**Matching a prescribed effective electron mass within a set of crystals that contain tungsten**

To find which of 8 crystals that contain tungsten reaches an effective electron mass of 0.41 mₑ within 0.01 mₑ, the candidates are calculated one by one with LDA in GPAW. All calculations start from structures relaxed earlier with r2SCAN+D3(BJ).

For each candidate, the minimum direct gap is already known from earlier calculations and is given in the following table.

```
candidate   structure  minimum direct gap (eV)
WMoSe2S2           Cm                    1.314
WAsBr          P6_3mc                    0.919
W2Mo2TeSe7         Pm                    1.113
WTeSe          P6_3mc                    1.277
WMo3S8             Cm                    1.481
WSeS            P-6m2                    0.885
W3MoTeS7           Cm                    1.511
WSeS            P-3m1                    1.646
```

Within crystals that contain tungsten, earlier results show that the effective electron mass is mostly larger where the minimum direct gap is larger. This tendency guides the selection.

First, W3MoTeS7 is calculated, giving an effective electron mass of 0.58 mₑ.

To bring the value down, the next candidate is WTeSe, whose minimum direct gap is smaller at 1.277 eV. The result is 0.46 mₑ.

The last two results, joined by a straight line, point to a minimum direct gap of about 1.179 eV. With 1.113 eV, W2Mo2TeSe7 comes closest of the remaining candidates. Its result is 0.71 mₑ.

The result for W2Mo2TeSe7 moved away from the target, against the rule of thumb, so minimum direct gap is not all that counts. The search continues. To bring the value down, the next candidate is WSeS (P-6m2), whose minimum direct gap is smaller at 0.885 eV. The result is 0.41 mₑ.

With this result inside the tolerance, the search among crystals ends after four runs.